The aim is to find, among 10 crystals that contain beryllium, one with a band gap of 1.084 eV (tolerance 0.060 eV). Each candidate is calculated in turn with PBEsol in the unnamed plane-wave code.

Below are the formation energies of the candidates, as found in earlier calculations.

```
candidate     structure  formation energy (eV/atom)
MgBeC4             Cmmm                       0.679
ZnBe3SeS3           R3m                      −0.909
ZnBe2Cd3Se6          P1                      −0.627
ZnBe2CdTe3Se         Cm                      −0.428
BeCdSi2As4          I-4                      −0.117
BeCd3S4           I-42m                      −0.736
ZnBeS2            I-42d                      −0.962
BeGeAs2             R3m                      −0.109
ZnBe2Cd3S6           P1                      −0.786
Mg4BeSe5            I-4                      −1.109
```

For crystals that contain beryllium, earlier results mostly pair a higher formation energy with a smaller band gap, and this guides the search.

Starting with ZnBe3SeS3, the band gap comes out as 1.374 eV.

Too high. Next is BeCd3S4, with the higher formation energy of −0.736 eV/atom, giving 1.631 eV.

With BeCd3S4, the value went the wrong way, which shows that the formation energy is not the only factor. We go on. Since the value is too high, we pick ZnBe2CdTe3Se with its higher formation energy (−0.428 eV/atom) and obtain 1.567 eV.

Since the value is too high, we pick BeCdSi2As4 with its higher formation energy (−0.117 eV/atom) and obtain 1.050 eV.

The target, 1.084 eV, is met within tolerance, so the search ends with this crystal after four runs.